### Screening point defects in crystals that contain niobium for a target change in volume per atom

In this exercise, we search 12 point defects in crystals that contain niobium for one with a change in volume per atom of -2.36 %, to within 0.10 %. Each candidate is calculated separately with rev-vdW-DF2 in VASP 6.6.1. Earlier calculations give the distance to the site's neighbours of each candidate, listed in the table below.

| candidate | crystal structure | defect | mean distance to neighbours (Å) |
|---|---|---|---|
| NbMoSe2S2 | P3m1 | I-doped, cell of 24 atoms | 2.8211 |
| NbMoTe4 | P-6m2 | 6.25% Sb, +2.4% biaxial strain in the (0001) plane | 2.7761 |
| NbMnBr6 | P-31m | 16.7% S | 2.3367 |
| NbWMo2Se8 | P-6m2 | Bi-doped, cell of 36 atoms | 2.8920 |
| Nb2WMoS8 | Pmm2 | 12.5% Bi | 2.7014 |
| NbMo3Se8 | P-6m2 | S-doped, cell of 36 atoms | 2.4196 |
| NbWSe2S2 | P-6m2 | P-doped, cell of 24 atoms | 2.4532 |
| NbWTe2Se2 | P3m1 | V-doped, cell of 24 atoms | 2.6124 |
| NbMoSe4 | P-6m2 | Sb-doped, cell of 24 atoms | 2.7599 |
| NbWS4 | P-6m2 | Fe-doped, cell of 24 atoms | 2.3306 |
| NbVSe2S2 | P3m1 | Br-doped, cell of 24 atoms | 2.7325 |
| Nb2WMoSe8 | Pmm2 | Br-doped, cell of 24 atoms | 2.6824 |

Earlier results for point defects in crystals that contain niobium show that those with a larger distance to the site's neighbours mostly have a larger change in volume per atom. We use this to guide the choice.

1. Starting with Bi-doped NbWMo2Se8, we get a change in volume per atom of 1.34 %.
2. Since we are above the target, we move to a smaller distance to the site's neighbours and try P-doped NbWSe2S2, with a distance to the site's neighbours of 2.4532 Å. This gives -0.53 %.
3. The value is too high, so we choose Fe-doped NbWS4, which has a smaller distance to the site's neighbours of 2.3306 Å. The calculation gives -2.43 %.

This is within the tolerance, so this crystal is the one we were looking for.